**Screening films with (11-20) faces that contain sulfur by ionisation energy**

The aim was to find, among 16 films with (11-20) faces that contain sulfur, one whose ionisation energy is 6.351 eV to within 0.080 eV, calculating candidates one after another with r2SCAN in VASP. Earlier calculations provide the mean nearest-neighbour distance for the candidates, as summarised in the table.

| candidate | crystal structure | film | mean nearest-neighbour distance (Å) |
|---|---|---|---|
| CdPbTeS(11-20) | R3m | 6.3 Å | 2.6809 |
| ZnS(11-20) | R3m | 5.7 Å | 2.2709 |
| SnPb4Te3S2(11-20) | R-3m | 4.4 Å | 2.8537 |
| Cd4Te2SeS(11-20) | R3m | 11.0 Å | 2.6497 |
| NaS(11-20) | P6_3/mmc | 4.5 Å | 2.4195 |
| Cd4HgS5(11-20) | R3m | 8.3 Å | 2.4863 |
| NaLuS2(11-20) | R-3m | 5.8 Å | 2.6415 |
| Li2S(11-20) | P6_3/mmc | 9.7 Å | 2.2993 |
| BaNa2S2(11-20) | P-3m1 | 11.4 Å | 2.8271 |
| Cd2SeS(11-20) | P3m1 | 8.4 Å | 2.5274 |
| Zn3SeS2(11-20) | P3m1 | 5.8 Å | 2.2971 |
| KBiS2(11-20) | R-3m | 6.2 Å | 2.8614 |
| KYS2(11-20) | R-3m | 8.1 Å | 2.7616 |
| MgCdSeS(11-20) | P3m1 | 12.5 Å | 2.4848 |
| CdHgS2(11-20) | R3m | 6.2 Å | 2.4869 |
| GeSnSeS(11-20) | R3m | 6.0 Å | 2.4546 |

The choice is guided by earlier results for films with (11-20) faces that contain sulfur, in which a larger mean nearest-neighbour distance mostly came with a lower ionisation energy.

The first candidate is SnPb4Te3S2(11-20), whose ionisation energy comes out as 4.914 eV.

Too low, so a smaller mean nearest-neighbour distance was needed next. MgCdSeS(11-20), with a mean nearest-neighbour distance of 2.4848 Å, yields 6.165 eV.

A straight line through the last two results puts the target at a mean nearest-neighbour distance of about 2.4300 Å. Of the remaining candidates, NaS(11-20) (2.4195 Å) comes nearest, and it gives 3.993 eV.

The result for NaS(11-20) moved away from the target, against the rule of thumb, so the mean nearest-neighbour distance is clearly not all that counts. We continued the search nonetheless. Since the result is too low, we chose ZnS(11-20), whose mean nearest-neighbour distance is smaller at 2.2709 Å, and obtained 6.377 eV.

This is within the tolerance, so the crystal sought has been found after four runs.